Biaxial strain in the (001) plane as a control on the mean nearest-neighbour distance of NbW3C2N2 (Pmm2)

The aim here is to find the biaxial strain in the (001) plane at which NbW3C2N2 (Pmm2) attains a mean nearest-neighbour distance of 2.200 Å, to within 0.002 Å. The mean nearest-neighbour distance is computed with PET-OMat-S in UPET. It should be kept in mind that the calculations were restricted to -2, -1, 0, +1 and +2 %.

The first run, at -2 %, gives 2.172 Å.

The current value is too low, and the physics offers a clear guide here: stretching a crystal usually moves its atoms apart. Following this, the search turns to 0 %, where the value is 2.190 Å.

Fitting a straight line to the last two results gives an estimate of about +1.1 %. The nearest available choice is +1 %, where the calculation returns 2.199 Å.

That result is close enough to the target, so no further runs are needed. In total the search took three runs.